The task is to find the share of As replaced by P at which the density of AlGaIn2As4 (Pmm2) reaches 3.96 g/cm³, within 0.05 g/cm³. This is determined by calculations with PBE in VASP 6.6.1. Settings other than 0, 25, 50, 75 and 100 % cannot be run.

The search starts at 0 %, with a result of 4.91 g/cm³. Starting from an end setting gave a result that is too high. The search therefore proceeds in the one direction left open, to 50 %, where the result is 4.48 g/cm³. The target has not yet been reached in this direction, and 75 % is tried next. The result is 4.24 g/cm³. The change was in the right direction but too small. A run further on, at 100 %, yields 3.98 g/cm³. The result is within the tolerance, so no further runs are needed. Total: four runs.